This entry records a search for the strain along [100] under uniaxial stress at which AgW2 (Fmmm) has a uniaxial stress of 1.108 GPa, to within 0.300 GPa. All runs use PBE in Quantum ESPRESSO. The accessible settings are limited to -1.5, -0.75, +0.75 and +1.5 %, and the answer is therefore confined to these values.

The first run, at +1.5 %, gave 2.603 GPa. It is known that more stretching needs more tensile stress. As the present value is too high, the search moved to −0.75 %, which gave −1.343 GPa. A linear estimate from the last two results places the target near +0.65 %. The run at +0.75 %, the closest setting available, gave 1.315 GPa. This result falls within the accepted tolerance around the target of 1.108 GPa. No further setting was tested.

The following table lists the runs in the order of their execution.

| strain (%) | uniaxial stress (GPa) |
|---|---|
| 1.5 | 2.603 |
| −0.75 | −1.343 |
| 0.75 | 1.315 |